Using PBEsol in the unnamed plane-wave code, runs on Si2GeSnO8 (P1) are made at several values of strain along [100] under uniaxial stress until the uniaxial stress comes to −0.459 GPa, within 0.070 GPa. The accessible settings are limited to -2, -1, +1 and +2 %, and the answer is therefore confined to these values.

The series began at +1 %, with a result of 0.334 GPa. The present result is too high, and because more stretching needs more tensile stress, the appropriate side of the range is clear. The next run, at −2 %, returned −0.674 GPa.

The last two results, joined by a straight line, indicate roughly −1.4 %. At −1 %, the closest setting, the result was −0.337 GPa. No available setting gives a result within the tolerance. The two settings on either side of the target of −0.459 GPa are −2 % and −1 %, and the closer of them is −1 %, which gave −0.337 GPa. Linear interpolation between their results indicates a setting of about −1.4 %.